The question is which of 10 crystals of space group Imm2 that contain sulfur has a maximum zone-centre phonon frequency without LO shift of 518.10 cm⁻¹, within 5.00 cm⁻¹. The maximum zone-centre phonon frequency without LO shift is calculated with PET-OMat-S in UPET, one candidate at a time. Earlier calculations give the mean nearest-neighbour distance of each candidate, as listed in the table below.

```
candidate	mean nearest-neighbour distance (Å)
Zn3Pb2SeS4	2.53
Cd2SnTeS2	2.82
Hg3Pb2SeS4	2.70
MgCdHg3S5	2.55
Zn5TeSeS3	2.43
Mn2HgS3	2.45
BeHg2S3	2.28
Hg5TeSe3S	2.71
Cd5Se4S	2.64
Cd3Pb2SeS4	2.68
```

Since earlier results for crystals of space group Imm2 that contain sulfur mostly pair a larger mean nearest-neighbour distance with a lower maximum zone-centre phonon frequency without LO shift, the search is steered accordingly. Starting with Hg3Pb2SeS4, the result is 235.05 cm⁻¹. Since the result is too low, BeHg2S3 is taken next, with its smaller mean nearest-neighbour distance of 2.28 Å. It gives 521.08 cm⁻¹. This is the crystal in question, and no further candidates need be examined.